The task is to determine the biaxial strain in the (001) plane that brings the density of GaAlAs2 (P-4m2) to 4.277 g/cm³ within 0.010 g/cm³. All runs use PET-OMat-S in UPET. The accessible settings are limited to -2, -1, 0, +1 and +2 %.

The first run, at +2 %, gives 4.233 g/cm³. Status: too low. Because stretching a crystal usually lowers its density, the search moves to +1 %, which yields 4.277 g/cm³. This is within tolerance of the target, and the search ends.